For ZnTe (wurtzite), the task is to tune the biaxial strain in the (0001) plane until the density is 5.751 g/cm³, within 0.020 g/cm³. Each setting is calculated with AM05 in Quantum ESPRESSO 7.5. The setup allows runs at -3.6, -2.4, -1.2 and 0 % only, and nothing in between.

The first run, at -3.6 %, gives 5.974 g/cm³. Our current value was too high. Physics helps here: stretching a crystal usually lowers its density. That fixes the side of the next setting, -2.4 %, and the run there gave 5.868 g/cm³. From a linear estimate through the last two points, the target lies near -1.1 %. We ran the closest available setting, -1.2 %, and obtained 5.764 g/cm³. This lies close enough to the target value of 5.751 g/cm³, so no further runs are needed.